The biaxial strain in the (001) plane at which the density of ZnCdTe2 (Pmn2_1) comes to 5.409 g/cm³, within 0.010 g/cm³, is sought. Calculations were performed with PBE in VASP. No settings other than -1, 0, +1 and +2 % were considered in the calculations.

The first run, at -1 %, gives 5.565 g/cm³.

The next run used +1 %, which gave 5.415 g/cm³. This setting was chosen on the side indicated by physics, since stretching a crystal usually lowers its density and the preceding value was too high. The deviation from the target is within the tolerance. The search was therefore closed.